The goal is the biaxial strain in the (001) plane at which BaSrTi2O6 (P4mm) has a volume per atom of 12.38 Å³, to within 0.01 Å³. Each run uses r2SCAN in VASP. The available settings are -0.8, 0, +0.8 and +1.6 %. No others can be computed.

A first calculation at 0 % gives 12.45 Å³. The value so far is too high. Since stretching a crystal usually gives it more volume, the next setting is -0.8 %. It gives 12.38 Å³. This meets the target, 12.38 Å³, within the tolerance. The search took two runs.